# Finding the thickness of a film with (11-20) faces that gives KClO3 (R3m) a chosen band gap

At which thickness of a film with (11-20) faces does the band gap of KClO3 (R3m) reach 5.585 eV, within 0.010 eV? Calculations with r2SCAN+D3(BJ) in the unnamed code answer this. Calculations can be run only at the settings 8.6, 11.4, 14.3 and 17.1 Å, so the answer has to be taken from among these values.

Starting at 14.3 Å, the calculation gives 5.637 eV. The value is above the target, and a single run does not show which way to go. A second run at 17.1 Å gives 5.580 eV. Since this falls within the tolerance, the search is complete after two runs.